Goal: find the biaxial strain in the (110) plane that gives TiCo3 (Cu3Au type) a strain normal to the plane of 1.8 %, to within 0.3 %. Each run is an MEAM calculation in LAMMPS. We can only run the calculations at -3, -1.5, +1.5 and +3 %.

We start at +3 %. The result is -2.0 %. So far the result is too low. We know that a crystal that is stretched in a plane usually gets thinner across it. This points to +1.5 %, which gives -1.1 %. A straight line through the last two runs reaches the target near -3.3 %. The closest available setting is -3 %, which gives 2.6 %. A linear estimate from the last two runs points to about -2.0 %. We run the nearest setting, -1.5 %, and get 1.2 %. The search ends without a match. The target of 1.8 % falls between the results for -3 % and -1.5 %, but both miss the tolerance. -1.5 % comes closest, at 1.2 %. Linear interpolation gives about -2.1 % for the target.